This entry records a search for the biaxial strain in the (001) plane at which BaSrHf2O6 (Fm-3m) has a density of 7.81 g/cm³, to within 0.02 g/cm³. All runs use PBE in GPAW 26.7.0. Only the settings -3.6, -2.4, -1.2 and 0 % were available for the calculations.

A first calculation was made at -3.6 %. It gave 8.11 g/cm³. Given that stretching a crystal usually lowers its density, a value that is too high indicates on which side the next setting should lie. Accordingly, -1.2 % was chosen and gave 7.82 g/cm³. The result agrees with the target of 7.81 g/cm³ within the tolerance, so no further runs are needed. The search took two runs.